Selecting among crystals of space group R-3m by maximum zone-centre phonon frequency without LO shift

The goal is a maximum zone-centre phonon frequency without LO shift of 272 cm⁻¹, within 20 cm⁻¹, and the candidates are 9 crystals of space group R-3m. Calculations with PBEsol in Quantum ESPRESSO are done for one candidate at a time.

For each candidate, the volume per atom has been calculated before. These values are collected in the table below.

```
candidate	volume per atom (Å³)
AuIrTe2	27.12
Cs2ClF	32.66
NaBrF2	18.43
CsKCl2	35.22
NaVO2	10.22
Cs2ZnS2O6	16.49
Rh	13.57
NaInF4	12.79
NaInS2	20.72
```

For crystals of space group R-3m, earlier results indicate that the maximum zone-centre phonon frequency without LO shift is mostly lower where the volume per atom is larger. The choice of candidates follows this trend.

Starting with NaVO2, the calculated maximum zone-centre phonon frequency without LO shift is 554 cm⁻¹.

The result is above the target. We therefore move to a crystal with a larger volume per atom, namely NaBrF2 (18.43 Å³), which gives 486 cm⁻¹.

This is too high, so the next candidate has a larger volume per atom: AuIrTe2, whose volume per atom is 27.12 Å³. It gives 226 cm⁻¹.

This is too low, so the next candidate has a smaller volume per atom: NaInS2, whose volume per atom is 20.72 Å³. It gives 284 cm⁻¹.

That value is close enough to 272 cm⁻¹, so this crystal is the one sought, found after four runs.